We determine the biaxial strain in the (110) plane at which Ba2TiSnO6 (P4/mmm) has a volume per atom of 13.55 Å³. The tolerance is 0.03 Å³. Calculations use PET-OMat-S as implemented in UPET 0.3.1. Calculations are available only at -3, -2, -1 and 0 %.

At 0 %, the first calculation yields 13.91 Å³. The result to date is too high. The next step follows from the fact that stretching a crystal usually gives it more volume. Setting -1 % gives 13.72 Å³.

The last two runs define a straight line. This line meets the target at about -1.9 %. We use -2 %, the nearest available setting, and obtain 13.53 Å³. The result 13.53 Å³ at -2 % lies within the tolerance. The search ends after three runs.